This page records a search among 10 crystals that contain tin for a band gap of 1.21 eV (tolerance 0.10 eV). Each candidate was calculated individually with PBE as implemented in PySCF. Structural relaxation was carried out beforehand with PBEsol, and the resulting structures were used without further change. For every candidate, the mean atomic mass is known beforehand and given below.

```
candidate     structure  mean atomic mass (u)
SnC         zinc blende                 65.36
Rh4SnAs            R-3m                100.88
CuAu2Sn           P-6m2                144.05
V3Mn3Sn2          P-6m2                 69.38
Sn2SeS           P2_1/c                 87.11
Sr2HfSnO6        P4/mbm                 56.84
Sr2TiSnO6        P4/mmm                 43.78
Cu3Sn              Pmmn                 77.34
BaSrTiSnO6         Pmmm                 48.75
SnGeSiC            P3m1                 57.86
```

In earlier results for crystals that contain tin, crystals with a higher mean atomic mass have mostly shown a smaller band gap. This observation is used to choose among the candidates.

The first candidate is Cu3Sn, whose band gap comes out as 0.00 eV. The next candidate is BaSrTiSnO6, selected for its lower mean atomic mass of 48.75 u, since the previous value was too low. Its result is 2.52 eV. Linear estimate from the last two results: a mean atomic mass of about 63.61 u. The closest remaining candidate is SnC, at 65.36 u. It gives 1.24 eV. Since the value is within the tolerance, this crystal is identified as the one sought, and no further candidates need to be examined.